Using Quantum ESPRESSO with PBEsol, we looked for the strain along [100] under uniaxial stress at which AgMo (Cmmm) attains a mean nearest-neighbour distance of 2.638 Å, accepting results within 0.001 Å. Runs are available at -3, -1.5, 0, +1.5 and +3 % and at no other settings.

At -1.5 %, the starting point, the result is 2.630 Å. The value so far is too low. Since stretching a crystal usually moves its atoms apart, the next run moved to +1.5 %, which gave 2.636 Å.

A straight line through the last two runs reaches the target at about +2.5 %. The nearest available setting is +3 %, which gives 2.639 Å. This is close enough to 2.638 Å to satisfy the tolerance, and the search stops at this point.